## Locating the isotropic strain at which SiC (zinc blende) attains a prescribed pressure

We ask what isotropic strain brings the pressure of SiC (zinc blende) to 24 GPa, allowing a deviation of 2 GPa. The answer is sought through calculations with LDA in the unnamed plane-wave code. At our disposal are runs at the settings -3, -2.5, -2, -1.5, -1, -0.5, +1, +1.5, +2, +2.5 and +3 % and at no others, and it is within this set that the answer has to be found.

The first run, at +3 %, gives -17 GPa. It is known that compressing the lattice raises the pressure. With the current value too low, this fixes the side on which the search must continue, and the run with +1 % returned -6 GPa. A linear estimate from the last two results places the target at about -4.45 %, so the next run is made at -3 %, the closest setting available, and gives 25 GPa. That meets the target. The setting sought is -3 %, with a result of 25 GPa, found in three runs.